The question for CoNi2Cu6Pt3 (Pmm2) is at which biaxial strain in the (100) plane its volume per atom reaches 12.004 Å³, within 0.030 Å³. We answer it with EAM calculations in LAMMPS. The available settings are -2.4, -1.2, 0, +1.2 and +2.4 %, and any answer must come from this list.

At 0 %, the starting point, the result is 11.711 Å³. Our current value was too low. Physics helps here: stretching a crystal usually gives it more volume. That fixes the side of the next setting, +1.2 %, and the run there gave 11.852 Å³. The last two runs define a straight line that crosses the target at about +2.5 %. At +2.4 %, the closest setting we can use, the result is 12.013 Å³. The value is within the tolerance, and we stopped the search at this point, after three runs in total.

All runs mentioned above appear in the table below, in the same order in which they were made.

```json
[
  {"strain (%)": 0, "volume per atom (Å³)": 11.711},
  {"strain (%)": 1.2, "volume per atom (Å³)": 11.852},
  {"strain (%)": 2.4, "volume per atom (Å³)": 12.013}
]
```